Finding the pressure that gives In5Cu6Ag (P3m1) a chosen mean nearest-neighbour distance

For In5Cu6Ag (P3m1), the question is which pressure gives a mean nearest-neighbour distance of 2.5979 Å within 0.0020 Å. It is answered with r2SCAN calculations, run in VASP. For this question the available settings are 0, 2, 4 and 8 GPa. No other values can be computed.

Starting at 2 GPa, the calculation gives 2.6075 Å.

It is known that pressure usually brings the atoms closer together. As the value obtained so far is too high, the search moves to 8 GPa, and the result there is 2.5763 Å.

A straight line through the last two runs reaches the target at about 3.8 GPa. The nearest available setting is 4 GPa, which gives 2.5974 Å.

Since this falls within the tolerance, the search is complete after three runs.